I have 11 crystals of space group P-4m2 that contain arsenic to choose from and want one with a longitudinal speed of sound of 5.1 km/s, within 0.1 km/s. The longitudinal speed of sound is calculated with PET-MAD-S 1.6 in UPET, candidate by candidate.

As a guide, here is the known mean atomic mass of each candidate.

```
candidate      mean atomic mass (u)
GaInAs2                       83.60
AlIn5As6                      87.55
AlGaIn2Sb2As2                 89.96
AlInAs2                       72.91
Ga2SbAs                       84.03
InBAsP                        57.88
Al2SbAs                       62.66
In2SbAs                      106.58
Ga2AsN                        57.09
Al4As3P                       45.46
Ga3AlAs4                      66.98
```

Within crystals of space group P-4m2 that contain arsenic, the earlier data show that a higher mean atomic mass usually means a lower longitudinal speed of sound. This guides which crystal I look at next. My first calculation is for InBAsP, and it gives 5.5 km/s. That is too high, so I turn to a crystal with a higher mean atomic mass: Ga3AlAs4, whose mean atomic mass is 66.98 u. It gives 4.9 km/s. A linear estimate based on the last two results points to a mean atomic mass of about 63.95 u. With 62.66 u, Al2SbAs is the closest candidate left. It gives 5.1 km/s. That matches the target of 5.1 km/s, and I stop after three runs.